## The biaxial strain in the (001) plane that gives BaAsF (Cmcm) a chosen maximum zone-centre phonon frequency without LO shift

The target is a maximum zone-centre phonon frequency without LO shift of 245.76 cm⁻¹ for BaAsF (Cmcm), within 2.00 cm⁻¹. The setting to vary is biaxial strain in the (001) plane. Each run uses PET-MAD-S 1.6 in UPET. The settings at which a calculation may be performed are restricted to -2, -1, 0, +1 and +2 %.

The first result is 242.35 cm⁻¹. It comes from the run at 0 %.
The value is too low. With one run, the direction is open. A second run at +2 % yields 234.56 cm⁻¹.
Draw a straight line through the last two results. It meets the target near −0.9 %. The closest setting is −1 %, which gives 250.62 cm⁻¹.
No setting meets the target of 245.76 cm⁻¹. The target lies between the results for −1 % and 0 %. These two settings are neighbours. Neither result is within the tolerance. The closest is 0 %, at 242.35 cm⁻¹. A straight line between the two results reaches 245.76 cm⁻¹ at about −0.4 %.

The table shows each run in turn. The first row is the first run made.

<table>
<tr><th>strain (%)</th><th>max. phonon at Γ, no LO shift (cm⁻¹)</th></tr>
<tr><td>0</td><td>242.35</td></tr>
<tr><td>2</td><td>234.56</td></tr>
<tr><td>−1</td><td>250.62</td></tr>
</table>